# Finding the thickness of a film with (110) faces at which BP (zinc blende) has a desired ionisation energy

Calculations with WC in GPAW 26.7.0 were used to locate the thickness of a film with (110) faces at which the ionisation energy of BP (zinc blende) came to 5.51 eV, within 0.01 eV. The calculations were carried out on structures relaxed with PBE. Only the settings 6.4, 8, 9.6 and 11.3 Å were available for the calculations.

We started at 9.6 Å and obtained 5.41 eV. As the value lay below the target and its dependence on the setting was not yet known, a second point at 6.4 Å was calculated. It gave 5.59 eV. Because the target lay between the results at 6.4 Å and 9.6 Å, the search continued at 8 Å, which gave 5.52 eV. The result was accordingly accepted as matching the target of 5.51 eV, and the search was stopped.